The question here is simple: which pressure gives MgB2 (P6/mmm) a product of resistivity and mean free path of 8.37 ×10⁻¹⁶ Ω m², to within 0.04 ×10⁻¹⁶ Ω m²? We answer it step by step with LDA calculations in VASP. Only the following settings are available for the runs: 0, 5, 10 and 20 GPa.

Starting at 5 GPa, we obtain 8.56 ×10⁻¹⁶ Ω m². Too high, then. One run alone does not show the direction, so we also run at 0 GPa, which gives 8.78 ×10⁻¹⁶ Ω m². Fitting a straight line to the last two runs puts the target at about 9.3 GPa. Running at the nearest available setting, 10 GPa, we obtain 8.39 ×10⁻¹⁶ Ω m². This is near enough to 8.37 ×10⁻¹⁶ Ω m², so we stop after three runs.